Calculations with PBE in FLEUR serve to find the share of Mg replaced by Zn at which the band gap of MgO (rock salt) equals 1.46 eV within 0.20 eV. Calculations are available only at 0, 25, 50, 75 and 100 %.

At 25 %, the first run yields 2.16 eV. The value exceeds the target, and the way to go is not yet known. A run at 0 % gives 4.50 eV. Since the last step went the wrong way, the search turns to 75 %, which gives 1.04 eV. Since the target falls between the results at 25 % and 75 %, the next run is at 50 %, which gives 1.48 eV. At 50 %, the result of 1.48 eV lies within the tolerance, and the search ends after four runs.

In order of execution, the runs are as follows.

```
share replaced (%)  band gap (eV)
25                           2.16
0                            4.50
75                           1.04
50                           1.48
```